Which of 10 crystals of space group R-3m has a band gap of 3.09 eV, within 0.10 eV? Calculations in GPAW 26.7.0 with rSCAN answer this, one candidate after another. The structures used here were not relaxed with the same method. Their relaxation had been done with PBE. The following table gives one known value per candidate, the mean atomic mass.

| candidate | mean atomic mass (u) |
|---|---|
| CdPbF4 | 65.9 |
| ScAgF4 | 38.1 |
| LiScF4 | 21.3 |
| K6CrIrF12 | 35.3 |
| GeSn | 95.7 |
| Li2MgMn3O8 | 23.6 |
| SrHfH6 | 34.0 |
| CuPt | 129.3 |
| GaInN2 | 53.1 |
| CaGa2Sb2 | 84.6 |

Earlier results for crystals of space group R-3m help here. In them, mean atomic mass and band gap mostly move in opposite directions. The choice of candidate follows from this.

We start with CaGa2Sb2. The calculation gives 0.00 eV. The result is too low. The search moves to a lower mean atomic mass. The next candidate is SrHfH6, at 34.0 u. It yields 0.00 eV. Since the result is too low, the next candidate has a lower mean atomic mass. It is LiScF4, whose mean atomic mass is 21.3 u. The calculation gives 6.47 eV. A straight line through the last two results puts the target at a mean atomic mass of about 27.9 u. Among the remaining candidates, Li2MgMn3O8 comes nearest, at 23.6 u. It gives 2.03 eV. The search ends here without a match. The results so far, together with the rule that guided the search, place the wanted mean atomic mass between 21.3 u and 23.6 u. None of the untried candidates has a mean atomic mass in that range. The closest result was that of Li2MgMn3O8, at 2.03 eV.